For GaAlN2 (P3m1), the band gap is to be brought to 3.69 eV, within 0.02 eV, by varying the biaxial strain in the (0001) plane. Calculations with G0W0@PBE in ABINIT 10.8.3 supply the values. Relaxation of the structures was done separately, with PBE, before the present calculations. Only the settings 0, +0.75, +1.5 and +2.25 % can be computed.

The first run, at +2.25 %, gives 3.54 eV. A value too low at the extreme setting leaves settings on one side only. Of these, +1.5 % comes next. Its result is 3.68 eV. This is within the tolerance, and the search ends.